Which strain along [010] under uniaxial stress gives LiLa2RuO6 (P2_1/c) the wanted volume per atom

Here is how I found the strain along [010] under uniaxial stress at which LiLa2RuO6 (P2_1/c) has a volume per atom of 12.72 Å³, to within 0.01 Å³. All runs were done with PBE in the unnamed plane-wave code. The settings open to us are -1.5, -0.75, 0, +0.75 and +1.5 %, and no other values can be run.

At 0 %, the first calculation came out at 12.64 Å³. The value so far was too low, and since stretching a crystal usually gives it more volume, the next setting had to lie on the side that corrects this. I chose +1.5 %, which gave 12.72 Å³. Since this lies within the tolerance, the search was complete after two runs.